The question is this. At which strain along [001] under uniaxial stress does the volume per atom of HfGe2SnO8 (I-4) reach 10.79 Å³, within 0.01 Å³? We answer it with calculations using SevenNet-l3i5 in SevenNet. The choice is restricted. Runs are possible at -1.6, -0.8, 0, +0.8 and +1.6 %, and not at values in between.

At +0.8 %, the starting point, the value comes out as 10.74 Å³.
Here the result is too low. Since stretching a crystal usually gives it more volume, we can tell where to look rather than guess. The next run uses +1.6 %, and it yields 10.78 Å³.
That is close enough to 10.79 Å³, and we can stop here.